The aim is to find, among 9 crystals of three elements, one whose effective electron mass is 0.256 mₑ to within 0.020 mₑ. Each candidate is calculated in turn with r2SCAN, using VASP.

Below is the minimum direct gap of each candidate, as found in earlier calculations.

| candidate | structure | minimum direct gap (eV) |
|---|---|---|
| HgPb3Te4 | R3m | 0.85 |
| GeSn6C5 | P31m | 0.37 |
| MgZnSe2 | R3m | 2.24 |
| SnSiO4 | Cc | 3.88 |
| HfGeO4 | P4/nbm | 4.66 |
| Al2In3Sb5 | C2 | 0.79 |
| Zn6Te5Se | P31m | 1.63 |
| LiAgCl2 | R-3m | 3.56 |
| BSbO4 | P3_121 | 3.14 |

Past results for crystals of three elements point the way: a larger minimum direct gap has mostly come with a larger effective electron mass, and the choice follows from that.

First up is Al2In3Sb5, with an effective electron mass of 0.049 mₑ. Too low a value calls for a larger minimum direct gap. The candidate Zn6Te5Se, with 1.63 eV, is calculated next and gives 0.128 mₑ. Following a straight line through the two latest results, we aim for a minimum direct gap of about 2.99 eV. That points to BSbO4 (3.14 eV), which gives 0.479 mₑ. A linear estimate based on the last two results gives a minimum direct gap of roughly 2.18 eV. Among those left, MgZnSe2 is closest at 2.24 eV. Its result is 0.158 mₑ. The search stops here without a match. Going by the results so far and the rule that guided the search, the crystal we are after should have a minimum direct gap between 2.24 eV and 3.14 eV, but none of the candidates not yet tried falls in that range. The closest result came from MgZnSe2, at 0.158 mₑ. This took four runs in total.